Sought here is the share of Ni replaced by Pd that gives Ni3Pt2 (C2/m) a lattice parameter b of 3.69 Å within 0.01 Å. The values come from PBEsol in VASP. At settings other than 0, 33.3, 66.7 and 100 %, no runs can be done.

The search begins at 33.3 %, with a result of 3.77 Å. With the value above target and no direction yet known, a run at 66.7 % follows and yields 3.83 Å. On the other side, at 0 %, the value is 3.69 Å, after the last step went the wrong way. The target of 3.69 Å is met within the tolerance, and the search is complete after three runs.

The table gives every run in order of execution.

| share replaced (%) | b (Å) |
|---|---|
| 33.3 | 3.77 |
| 66.7 | 3.83 |
| 0 | 3.69 |